Matching a desired maximum zone-centre phonon frequency without LO shift within crystals of the NiAs type

Which of 12 crystals of the NiAs type has a maximum zone-centre phonon frequency without LO shift of 218.56 cm⁻¹, within 10.00 cm⁻¹? Candidates are calculated one at a time with PBEsol in VASP 6.6.1. The mean atomic mass of each candidate is already known and is listed below.

```
candidate  mean atomic mass (u)
CoAs                       66.9
CoBi                      134.0
BaO                        76.7
NbAs                       83.9
CoSi                       43.5
CoSb                       90.3
NbS                        62.5
CdSe                       95.7
MgSe                       51.6
CoB                        34.9
LaTe                      133.3
NiBi                      133.8
```

Among crystals of the NiAs type, a higher mean atomic mass mostly goes with a lower maximum zone-centre phonon frequency without LO shift. This is known from earlier results. We use it to choose the next candidate. The search starts with BaO, which gives 426.89 cm⁻¹. The result is above the target. A higher mean atomic mass is chosen next: NiBi, with 133.8 u, which gives 218.87 cm⁻¹. The result agrees with the target of 218.56 cm⁻¹ within the tolerance. This crystal is the one looked for.